The question is which of 14 crystals that contain calcium has a formation energy of -2.75 eV/atom within 0.08 eV/atom. To answer it, we calculate the formation energy with MACE-MPA-0 in MACE, taking the candidates one by one.

We already know the mean atomic mass of all the candidates, and it is given in the following table.

```
candidate      structure  mean atomic mass (u)
Ca2NbBiO6           Pmm2                 47.80
Ca3SiS              P3m1                 36.08
SrCaTe2             R-3m                 95.72
Ca2Si2AsP2Br3         Cm                 51.29
BaCaHg2O4         P4/mmm                 80.32
SrCaPb2Se6         I-42m                101.59
SrCaNb2O6         P4/mmm                 40.95
Sr2CaRuO6           I4/m                 41.24
CaHfPd4P4           C2/m                 76.81
Ca2GaOsO6          Fm-3m                 43.61
NaCa2Nb3O10       P4/mmm                 33.87
CaAlCd             P-62m                 59.82
Ca4SbAs             I4mm                 59.50
Ca2SiCO6             R32                 21.62
```

For crystals that contain calcium, earlier results suggest that the mean atomic mass and the formation energy tend to rise together: a higher mean atomic mass mostly comes with a higher formation energy. This helps us choose among the candidates.

The first candidate is SrCaPb2Se6, and the calculation gives a formation energy of -0.83 eV/atom. This is too high, so a crystal with a lower mean atomic mass is chosen next: Ca2Si2AsP2Br3, with a mean atomic mass of 51.29 u. It gives -0.73 eV/atom. Against the rule of thumb, the result for Ca2Si2AsP2Br3 moved away from the target, so the mean atomic mass alone does not settle the matter. We proceed with the next step. As the last result is too high, we pick NaCa2Nb3O10, whose mean atomic mass of 33.87 u is lower, and find -2.78 eV/atom. The result lies close enough to the target of -2.75 eV/atom, and this crystal is therefore the one sought.